Finding a target volume per atom among crystals of four elements

The search covers 13 crystals of four elements and looks for a volume per atom of 12.516 Å³ ± 0.700 Å³. Each candidate gets its own PBEsol calculation in the unnamed code. Already known for each candidate is the mean atomic mass, listed here:

| candidate | mean atomic mass (u) |
|---|---|
| LaNbPb2O6 (Fm-3m) | 74 |
| ZrTa2Nb3N6 (Amm2) | 68 |
| Ta3Nb3Co4Cu2 (I4/mmm) | 99 |
| Zn4CdTe4Se (Imm2) | 96 |
| Sm2AgAuSb4 (P-4m2) | 137 |
| LaCrAsO (P4/nmm) | 70 |
| Hf2VCN2 (P3m1) | 75 |
| Ba2SrRuSe6 (R-3) | 94 |
| Ni5Pd3Si2Ge6 (Pm) | 69 |
| Mg3MnZn2O6 (P3m1) | 30 |
| Ni3PtSi3Ge (Pm) | 66 |
| Ga3InTe2S4 (Cm) | 71 |
| Al3Si5N9O (Pbcm) | 20 |

In crystals of four elements, a higher mean atomic mass usually comes with a larger volume per atom, according to earlier results. The search relies on this. The search begins with Ta3Nb3Co4Cu2, whose volume per atom is 13.937 Å³. The value is too high. Next comes Ba2SrRuSe6, with a lower mean atomic mass of 94 u, and it gives 27.797 Å³. The result for Ba2SrRuSe6 moves away from the target, against the rule of thumb, so the mean atomic mass does not decide everything. Since the value is too high, we choose Mg3MnZn2O6, whose mean atomic mass is lower at 30 u. Its result is 12.062 Å³. This crystal meets the target of 12.516 Å³. The search ends after three runs.